Which of 9 crystals of space group P3m1 that contain carbon has an elastic constant C11 of 426.6 GPa, within 8.0 GPa? This was determined by calculating the elastic constant C11 of one candidate at a time in the unnamed code with r2SCAN. From earlier calculations, formation energy is available for every candidate and is given in the table below.

| candidate | formation energy (eV/atom) |
|---|---|
| ZrTa2SiC4 | -0.1407 |
| Nb2WCN2 | -0.8924 |
| NbVC | -0.5473 |
| Ti3Al2WC2 | -0.6861 |
| Hf2TiCN2 | -1.6594 |
| Ta2VWC2 | -0.5216 |
| TiNb2SiC4 | -0.1383 |
| HfTa3Al2C2 | -0.6709 |
| Nb3Al2WC2 | -0.4824 |

For crystals of space group P3m1 that contain carbon, earlier results show that a higher formation energy mostly goes with a lower elastic constant C11. This was used to guide the choice. The first candidate is Nb3Al2WC2, for which an elastic constant C11 of 342.2 GPa is obtained. Too low a value is obtained, so the search moves to a lower formation energy. Nb2WCN2, at -0.8924 eV/atom, gives 626.3 GPa. From a straight line through the two most recent results, a formation energy of about -0.6042 eV/atom is expected to meet the target. NbVC, with -0.5473 eV/atom, is nearest among those left and yields 428.1 GPa. With the target of 426.6 GPa matched within tolerance, the search ends at this crystal after three runs.